Search among crystals of space group C2 for a crystal with a prescribed band gap

To find a crystal among 13 crystals of space group C2 with a band gap of 4.291 eV (within 0.200 eV), candidates were calculated one after another at the LAK level using VASP. The crystal structures used in these calculations had previously been relaxed at the PBEsol level.

For every candidate, the mean atomic mass was available beforehand and is given below.

| candidate | mean atomic mass (u) |
|---|---|
| LuYSi2O7 | 39.28 |
| Li4YVO6 | 21.97 |
| Li6HS2Br | 18.67 |
| LaYTaNbO8 | 52.47 |
| Li6HS2I | 23.37 |
| Si2Se3S | 54.19 |
| BaLaBiCl8 | 69.89 |
| K2SnPbO3 | 64.59 |
| AlIn4As3N2 | 73.90 |
| Li6HS2Cl | 14.22 |
| AlIn4As3P2 | 77.30 |
| TiGe2O6 | 32.12 |
| Tl2CuAgSn4P8 | 81.43 |

Among crystals of space group C2, a higher mean atomic mass has mostly gone with a smaller band gap in earlier results, and the choice of candidates is guided by this.

The search starts with Si2Se3S, which yields a band gap of 2.970 eV. Since the result falls short of the target, we moved to a lower mean atomic mass and calculated TiGe2O6 (32.12 u), obtaining 4.856 eV. A linear estimate from the last two results places the target near a mean atomic mass of 38.73 u. The closest remaining candidate is LuYSi2O7, with 39.28 u. It gives 5.486 eV. The result for LuYSi2O7 runs counter to the rule of thumb and lies further from the target, so the mean atomic mass does not settle the matter by itself. Being too high, this led us to a candidate with a higher mean atomic mass, namely LaYTaNbO8 (52.47 u), for which the calculation gives 4.217 eV. The search therefore ends with this crystal, which is the one that was sought.